# Screening crystals that contain cadmium by Debye temperature

Target: a Debye temperature of 175.5 K, within 1.0 K. Candidates: 9 crystals that contain cadmium. Each is calculated with PBE+D3(BJ) in CP2K 2026.2, one at a time.

The candidates and their known mean atomic mass are listed here.

| candidate | mean atomic mass (u) |
|---|---|
| Cd6Te4SeS (P3) | 107.99 |
| CdTe (zinc blende) | 120.00 |
| Cd2TeSe (P-4m2) | 107.85 |
| Cd4Te3Se (P-43m) | 113.93 |
| CdHgS2 (P-4m2) | 94.28 |
| Cd6SeS5 (P-4m2) | 76.14 |
| CdSe (NiAs type) | 95.69 |
| Cd4TeSeS2 (Pm) | 90.04 |
| CdSe (wurtzite) | 95.69 |

Among crystals that contain cadmium, earlier results link a higher mean atomic mass to a lower Debye temperature in most cases. We use this to choose.

We start with CdSe (NiAs type), which gives 173.4 K.

The result falls short of the target. We move to CdHgS2, with a lower mean atomic mass of 94.28 u, and get 176.5 K.

This meets the target of 175.5 K. The search ends here.